The search covers 9 films with (11-20) faces, and ends when a candidate with an electron affinity of 3.981 eV, within 0.040 eV, is found. Each rev-vdW-DF2 calculation is done in VASP. The geometries come from an earlier relaxation with r2SCAN. Previously calculated values of the band gap are as follows for each candidate.

| candidate | crystal structure | film | band gap (eV) |
|---|---|---|---|
| GaInP2(11-20) | P3m1 | 4.0 Å | 1.839 |
| InSb(11-20) | wurtzite | 9.2 Å | 0.916 |
| ZnCdSe2(11-20) | P3m1 | 4.1 Å | 2.259 |
| Ca2TeSe(11-20) | R3m | 9.5 Å | 2.219 |
| GeC5(11-20) | P3m1 | 8.3 Å | 0.503 |
| In2AsP(11-20) | R3m | 10.6 Å | 0.748 |
| Si2Ge3Sn(11-20) | P3m1 | 8.1 Å, H-capped | 1.129 |
| AlGa2As3(11-20) | P3m1 | 10.0 Å | 0.792 |
| CdGeO3(11-20) | R-3c | 5.3 Å | 1.201 |

The choice is guided by earlier results for films with (11-20) faces: in these, the electron affinity is mostly smaller where the band gap is larger.

The search starts with ZnCdSe2(11-20), which gives 3.874 eV. The value is below the target. The next candidate has a smaller band gap: Ca2TeSe(11-20), at 2.219 eV, which gives 3.095 eV. Contrary to the rule of thumb, Ca2TeSe(11-20) takes the value further from the target. Evidently the band gap is not the only factor. As the result is too low, the search moves to a smaller band gap, choosing CdGeO3(11-20) (1.201 eV). This gives 5.205 eV. A linear estimate from the last two results points to a band gap of roughly 1.792 eV. The closest remaining candidate is GaInP2(11-20), at 1.839 eV, which gives 3.948 eV. With this result the crystal sought has been found, and the search ends.